Among 14 crystals that contain tin, one with a volume per atom of 30.645 Å³ ± 0.600 Å³ is sought. Each candidate is calculated in turn, using optB88-vdW in CP2K. Candidates and their known mean atomic mass:

| candidate | structure | mean atomic mass (u) |
|---|---|---|
| SnPbTeS | P4/mmm | 121.4 |
| CaSn | Cmcm | 79.4 |
| MoSnSe4 | P-3m1 | 88.4 |
| GaAuPd2Sn | P3m1 | 119.6 |
| SrSnO2 | P4mm | 59.6 |
| SrSnO3 | I4/mcm | 50.9 |
| ZrSnS4 | P2/m | 56.4 |
| GeSnO2 | P4mm | 55.8 |
| Cs2SnBr5Cl | I4mm | 91.1 |
| HfSnSe2S2 | Pm | 86.5 |
| Si2SnO6 | C222 | 30.1 |
| TiSnSeS3 | P3m1 | 57.0 |
| SnS2 | R-3m | 60.9 |
| Zr2PtSnS8 | C2/m | 62.7 |

The choice relies on earlier results for crystals that contain tin: where the mean atomic mass is higher, the volume per atom is mostly larger.

The search begins with Cs2SnBr5Cl, which gives 35.100 Å³. Too high. Next is CaSn, with the lower mean atomic mass of 79.4 u, giving 30.947 Å³. This meets the target. Result: CaSn, 30.947 Å³, after two runs.